Among 10 crystals of three elements, we look for a bulk modulus of 39.73 GPa within 6.00 GPa, computing each candidate with MACE-MPA-0 in MACE 0.3.16.

We take the mean nearest-neighbour distance of each candidate from earlier calculations and collect it in the table below.

| candidate | structure | mean nearest-neighbour distance (Å) |
|---|---|---|
| Ru5Si3Ge2 | P2/m | 2.545 |
| BaEu3O4 | Pm-3m | 2.625 |
| Al4GaAs5 | Imm2 | 2.475 |
| MnCdTe2 | P-4m2 | 2.801 |
| Co2NiAg | P4/mmm | 2.578 |
| Co5CuAg6 | P3m1 | 2.631 |
| LaMg2Ge2 | P-3m1 | 2.849 |
| V6NiSi | P-4m2 | 2.380 |
| Nb2SbC | P6_3/mmc | 2.409 |
| Ta2NbP3 | Pmc2_1 | 2.468 |

Among crystals of three elements, a larger mean nearest-neighbour distance has mostly gone together with a lower bulk modulus in earlier results, and the search makes use of this. Candidate one is V6NiSi, which yields 166.07 GPa. Since the result is too high, we go to a larger mean nearest-neighbour distance: Co5CuAg6, at 2.631 Å, gives 114.50 GPa. Too high. Next comes MnCdTe2, with a larger mean nearest-neighbour distance of 2.801 Å. We obtain 37.51 GPa. This crystal matches the target of 39.73 GPa, and the search stops after three runs.